Which biaxial strain in its plane gives ZrTiSe4 (single layer) a mean nearest-neighbour distance of 2.588 Å? A deviation of up to 0.001 Å is accepted. The mean nearest-neighbour distance is calculated with PBEsol in VASP 6.6.1. The available settings are -1, 0, +1 and +2 %. No others can be computed.

At −1 %, the result is 2.568 Å. So far the result is too low. We know that stretching a crystal usually moves its atoms apart. That points to +1 %, which gives 2.582 Å.

Assuming a straight line through the last two runs, the target falls at about +1.9 %. The nearest setting, +2 %, gives 2.587 Å. This is within the tolerance. The search ends.